Screening crystals that contain antimony for a target minimum direct gap

Which of 12 crystals that contain antimony has a minimum direct gap of 2.441 eV, to within 0.080 eV? The minimum direct gap is calculated with HSE06@PBE in GPAW 26.7.0, one candidate at a time. Before these calculations were made, each structure was relaxed using PBE+D3(BJ). We start from the following table, which gives the known mean atomic mass of each candidate.

| candidate | structure | mean atomic mass (u) |
|---|---|---|
| YBi2SbS6 | Cm | 82.10 |
| LiSbO2 | P3m1 | 40.17 |
| Sb2S3 | Pnma | 67.94 |
| Bi3SbTe5Se | Pm | 146.57 |
| InSbI6 | R3 | 124.75 |
| BiSbTe3 | P2/m | 142.71 |
| Bi2Sb2Te3Se3 | Pm | 128.12 |
| Sb2Se3 | Pnma | 96.09 |
| Sb2PI2Cl | Pmc2_1 | 93.96 |
| GaB5Sb3N3 | C2 | 44.26 |
| Sb4Se3S3 | Pmn2_1 | 82.01 |
| BiSbS2I2 | Pmc2_1 | 108.11 |

Among crystals that contain antimony, a higher mean atomic mass has mostly gone with a smaller minimum direct gap in earlier results, and this guides which candidate to try.

Take Bi2Sb2Te3Se3 first. Its calculated minimum direct gap is 0.240 eV.

Since the value is too low, we choose LiSbO2, with a lower mean atomic mass of 40.17 u, and obtain 2.396 eV.

This is the crystal we were looking for, so the search ends here.